### WSe2 (P6_3/mmc): strain normal to the plane as a function of biaxial strain in the (0001) plane

For WSe2 (P6_3/mmc), the biaxial strain in the (0001) plane was sought at which the strain normal to the plane equalled −0.3 % to within 0.1 %. The strain normal to the plane was calculated with GFN1-xTB using tblite 0.8.0. Only the settings -2, -1, +1 and +2 % were accessible to the calculations.

Starting at +2 %, the calculation gave a value of −0.6 %. The current value was too low, and because a crystal that is stretched in a plane usually gets thinner across it, the search turned to the side this implied. At −1 % the result was 0.3 %. Drawing a straight line through the two most recent results gave an estimate of about +1.0 %. At +1 %, the nearest setting available, the value was −0.3 %. As this was within the tolerance, the search stopped at that point.

The runs described above are listed below in the order in which they were made.

| strain (%) | normal strain (%) |
|---|---|
| 2 | −0.6 |
| −1 | 0.3 |
| 1 | −0.3 |